This section follows a search for the biaxial strain in its plane that brings the mean nearest-neighbour distance of NbCoTe2 (single layer) to 2.567 Å, with a tolerance of 0.001 Å, based on MACE-MPA-0 runs in MACE 0.3.16. Runs are available at -2, -1, 0, +1 and +2 % and at no other settings, which means the setting in question can only be one of these.

A first calculation at 0 % yields 2.578 Å. It is known that stretching a crystal usually moves its atoms apart. With the current value too high, this pointed the search toward −2 %, and the run there gave 2.557 Å. A straight line through the last two runs reaches the target at about −1.0 %, so the nearest available setting, −1 %, is taken next and gives 2.567 Å. That is close enough to 2.567 Å to fall within the tolerance, and no further runs were needed.